## Setting the volume per atom of NaMgP (P6_3mc) by share of P replaced by Sb

This memo tracks a search on NaMgP (P6_3mc). The share of P replaced by Sb is varied until the volume per atom is 28.14 Å³ within 0.40 Å³. All runs use r2SCAN in GPAW 26.7.0. The run grid is fixed at 0, 25, 50, 75 and 100 %. Points between these settings cannot be run.

At 0 %, the first calculation gives 24.87 Å³. Run one was made at an extreme setting and came out too low. That leaves settings on one side only. 50 % is next, with a result of 28.40 Å³. This is within the tolerance. The search ends after two runs. For reference, interpolation puts exactly 28.14 Å³ at about 46.3 %.